## Finding the strain along [0001] under uniaxial stress that gives HfSiC2 (R3m) a chosen minimum direct gap

Calculations with HSE06@PBE in GPAW 26.7.0 are used to find the strain along [0001] under uniaxial stress at which HfSiC2 (R3m) has a minimum direct gap of 2.21 eV, to within 0.01 eV. The crystal structures had been relaxed with r2SCAN before these calculations. At settings other than -2, -1, 0, +1 and +2 %, no runs could be done.

The first run, at 0 %, gives 2.15 eV. Too low so far, and with only one run the direction is not known. A second run at -1 % gives 2.18 eV.

The last two runs give a linear estimate of about -2.0 %. The nearest setting to this is -2 %, where the result is 2.21 eV. This is within the tolerance, so the search ended after three runs.